This search looked for the shear strain between [110] and [001] that gave GaAlN2 (P-4m2) a band gap of 4.181 eV, within 0.007 eV. The band gap was calculated with HSE06@PBE, using GPAW 26.7.0. Before these calculations, all structures had been relaxed with PBEsol. Calculations could be done only for the settings 0, +1.5, +3 and +4.5 %, and no values between or beyond these were available.

The search began at +3 %, with a result of 4.110 eV. The value was below the target. Since one run could not show the direction, a second run was made at 0 %, which gave 4.180 eV. The result was within the tolerance, and the search ended here after two runs.